### Screening crystals that contain gallium for a target maximum zone-centre phonon frequency without LO shift

We look for a crystal with a maximum zone-centre phonon frequency without LO shift of 378 cm⁻¹, within 10 cm⁻¹, among 14 crystals that contain gallium. Each candidate is calculated separately with PET-MAD-S 1.6, using UPET.

The mean atomic mass of each candidate is known beforehand and appears in the table below.

| candidate | structure | mean atomic mass (u) |
|---|---|---|
| Al2GaAsP2 | I-4m2 | 43 |
| Al2Ga3Sb3As2 | R3m | 78 |
| GaGeBiS4 | I-4m2 | 69 |
| Al3Ga4As7 | R3m | 63 |
| NbVGa6 | C2/m | 70 |
| RbGaCuAs2 | P-4m2 | 74 |
| Al3Ga3AsP5 | Pmm2 | 43 |
| AlGaSbN | Cm | 58 |
| GaSnSbS4 | I-4m2 | 63 |
| ZnGa8Pt | C222 | 82 |
| Al2GaSb3 | P3m1 | 81 |
| GaIn2B3Sb6 | P3m1 | 89 |
| GaIn4Sb3As2 | Imm2 | 104 |
| Ga2S3 | R-3c | 47 |

Previous work on crystals that contain gallium indicates that a higher mean atomic mass usually accompanies a lower maximum zone-centre phonon frequency without LO shift. This relation helps decide which candidate to try next.

For NbVGa6, the first candidate, the result is 251 cm⁻¹. As the result falls short of the target, we turn to a crystal with a lower mean atomic mass, namely Al3Ga4As7 (63 u), which yields 382 cm⁻¹. This crystal meets the requirement, and the search is complete after two runs.